The aim is a lattice parameter a of 5.4802 Å for ZnS (zinc blende), within 0.0200 Å. The share of S replaced by Br required is searched for with PBEsol in GPAW 26.7.0. Calculations are available for 0, 6.25, 12.5 and 25 % only.

A first run at 6.25 % gives 5.4106 Å. The value is too low. Since one run does not show which way to go, a second run is made at 0 %, giving 5.3548 Å. Linear estimation from the last two results gives about 14.0 %. At 12.5 %, the nearest setting available, 5.4367 Å is obtained. From the last two runs, a straight line suggests about 19.1 %. The closest setting available is 25 %, which yields 5.5424 Å. The target of 5.4802 Å falls between the results for 12.5 % and 25 %, which are adjacent settings, yet neither result is within the tolerance. 12.5 % comes closest, at 5.4367 Å. A straight line between the two results gives about 17.6 %.